### Search for the pressure that gives AlGaIn2O6 (P-6m2) a target minimum direct gap

At which pressure does the minimum direct gap of AlGaIn2O6 (P-6m2) come to 2.67 eV, within 0.01 eV? Calculations with PBEsol, run in ABINIT, are used to answer this. Prior to these calculations, all structures had been relaxed with LDA. Only the settings 0, 2, 4 and 8 GPa can be used for runs.

The first run is made at 0 GPa. Result: 2.37 eV. An extreme setting was used first and produced a result below the target. Only one side of the range is left to search. 4 GPa gave 2.53 eV. A linear estimate from the last two runs puts the target near 7.5 GPa. The closest setting available is 8 GPa, which gives 2.67 eV. With this, the target of 2.67 eV is matched within the tolerance. The search ends here.